The question was what thickness of a film with (10-10) faces brings the band gap of ZnS (wurtzite) to 2.17 eV, give or take 0.01 eV. I searched for the answer with PBE in GPAW. Any run I do has to be at one of 6.7, 10, 13.3 and 16.7 Å, as no other settings are possible.

At 6.7 Å, the first result was 2.34 eV.
The value from my first run was too high, and that run had used the last setting available in that direction. That left one side only, so I tried 13.3 Å and got 2.17 eV.
This is close enough to 2.17 eV, and the search ended with that run.